Screening of films that contain indium for a target ionisation energy

Among 14 films that contain indium, a crystal with an ionisation energy of 5.477 eV within 0.060 eV is sought. The ionisation energy is calculated for one candidate at a time, with PBE in SIESTA 5.4.2. Before these calculations, the structures were relaxed with PBEsol.

The band gap of each candidate is known from earlier calculations and is listed below.

```
candidate           crystal structure    film  band gap (eV)
ScAlInN3(11-20)                  P3m1   9.4 Å          0.424
InAuSe2(11-20)                    R3m   4.3 Å          1.869
InN(10-10)                   wurtzite  15.3 Å          0.250
Ga3In2SbAs4(010)                   Cm   8.4 Å          1.073
InAlN2(11-20)                    P3m1   8.3 Å          1.099
Al2Ga2InSb5(11-20)                R3m   8.8 Å          0.727
InCu3O2(0001)                    R-3m  13.1 Å          0.313
YAlInN3(11-20)                   P3m1   8.1 Å          0.863
MgAlInO4(11-20)                   R3m   4.9 Å          1.735
In3Sb2As(11-20)                  P3m1   4.5 Å          1.333
Sc2GaInO6(10-10)                P-3m1   5.8 Å          1.405
In2SbAs(11-20)                    R3m   4.5 Å          1.423
In3As2P(11-20)                   P3m1   6.4 Å          0.511
AlInAs2(11-20)                    R3m   4.2 Å          1.810
```

Among films that contain indium, a larger band gap has mostly gone with a higher ionisation energy in earlier results. The choice of candidate is guided by this. The first candidate is Al2Ga2InSb5(11-20), with a calculated ionisation energy of 4.531 eV. With the result too low, MgAlInO4(11-20) is calculated next, as its band gap of 1.735 eV is larger. The value obtained is 5.486 eV. This result is close enough to 5.477 eV, and the crystal is taken as the one sought. In total, two runs were made.